## Screening crystals of space group R3m for a target volume per atom

We search 10 crystals of space group R3m for one with a volume per atom of 16.569 Å³ to within 0.700 Å³, computing each candidate in turn with MACE-MPA-0+D3(BJ) in MACE 0.3.16.

For all candidates, the mean atomic mass is available beforehand:

```
candidate   mean atomic mass (u)
CsClO3                     43.27
Zr2SiGeO8                  34.26
CuSiAsS                    49.65
In2SeS                     85.17
AlGaIn3N5                  51.12
AlGaIn3Sb5                105.00
Al4GaSb4P                  69.57
LiBrO3                     26.97
MgZnTe2                    86.22
Y2GaInN4                   52.30
```

For crystals of space group R3m, a larger volume per atom has mostly been found together with a higher mean atomic mass, and the selection relies on this.

The first candidate is In2SeS, with a volume per atom of 28.723 Å³. The value is too high. Next comes CsClO3, with a lower mean atomic mass of 43.27 u, giving 20.438 Å³. Since the value lies above the target, we choose LiBrO3, a crystal with a lower mean atomic mass (26.97 u). It returns 16.577 Å³. With the target of 16.569 Å³ met, this crystal is the one sought, found after three runs.